Using CP2K with PBE, we calculate the net spin moment per atom of 13 crystals that contain tin one at a time until one comes within 0.040 μB of 0.768 μB.

For reference, the following table lists the mean nearest-neighbour distance of each candidate, taken from earlier calculations.

```
candidate,structure,mean nearest-neighbour distance (Å)
MnAuSn,half-Heusler,2.78
FeRu2Sn,Heusler,2.71
Ba2RuSnO6,Fm-3m,2.23
MnCu2SnS4,I-42m,2.36
VSi4SnC4,Imm2,2.01
RuSnPb2O6,I4/m,2.15
TiNbSn2O6,P4/mmm,2.15
CoSnO3,R-3,2.07
VCo2Sn,Heusler,2.62
MnSnO3,R3c,2.09
NbFeSn2O6,P4/mmm,2.13
Ti3Sn,Fm-3m,2.87
FeCu2SnS4,I-42m,2.33
```

The choice is guided by earlier results for crystals that contain tin: those whose mean nearest-neighbour distance is larger mostly have a net spin moment per atom that is larger.

The search opens with CoSnO3, and its net spin moment per atom is 0.000 μB. That is too low, so we turn to a crystal with a larger mean nearest-neighbour distance: VCo2Sn, whose mean nearest-neighbour distance is 2.62 Å. It gives 0.750 μB. That settles it: this is the crystal the search set out to find.